The search covers 12 crystals of space group Pa-3 that contain sulfur and seeks a lattice parameter a of 5.87 Å, within 0.04 Å, using PBEsol in GPAW for one candidate after another. The following table lists the mean atomic mass of each candidate, which is already known.

| candidate | mean atomic mass (u) |
|---|---|
| SnS2 | 60.9 |
| CdS2 | 58.8 |
| NiS2 | 40.9 |
| CoS2 | 41.0 |
| HfS2 | 80.9 |
| GeS2 | 45.6 |
| FeS2 | 40.0 |
| CuS2 | 42.6 |
| MnS2 | 39.7 |
| OsS2 | 84.8 |
| VS2 | 38.4 |
| RuS2 | 55.1 |

The search relies on a trend from earlier results for crystals of space group Pa-3 that contain sulfur: where the mean atomic mass is higher, the lattice parameter a is mostly larger as well. The first result, for CoS2, is 5.40 Å. Since the value lies below the target, the search picks SnS2, whose mean atomic mass of 60.9 u is higher. It gives 6.29 Å. A linear estimate from the last two results places the target near a mean atomic mass of 51.5 u. The closest candidate left is RuS2, at 55.1 u, which yields 5.58 Å. A straight line through the last two results puts the target at a mean atomic mass of about 57.5 u. Among the remaining candidates, CdS2 comes nearest (58.8 u) and gives 6.28 Å. The search ends without a match. The results so far and the rule that guides the search place the wanted crystal at a mean atomic mass between 55.1 u and 58.8 u, but no untried candidate falls in that range. The closest result belongs to RuS2, at 5.58 Å.